Tuning the mean nearest-neighbour distance of SiO2 (P4_2/mnm) through the share of Si replaced by Ge

The aim of this part of the work was to locate the share of Si replaced by Ge for which the mean nearest-neighbour distance of SiO2 (P4_2/mnm) equals 1.815 Å within a tolerance of 0.006 Å. The calculations were carried out with LDA in VASP. Since runs are possible only at 0, 25, 50, 75 and 100 %, the answer is restricted to these values.

At 100 %, the initial run gives 1.875 Å. With the first run at the edge of the range giving too high a value, the search could continue in one direction only, and the run at 50 % then gave 1.782 Å. Drawing a straight line through the last two points suggests that the target is reached at roughly 68 %. At the nearest available setting, 75 %, the calculation yields 1.819 Å. The result is thus within the tolerance, and the search concluded after three runs in total.

A complete record of the runs discussed above is given in the table that follows, in the order of their execution.

```
share replaced (%)  mean nearest-neighbour distance (Å)
100                                               1.875
50                                                1.782
75                                                1.819
```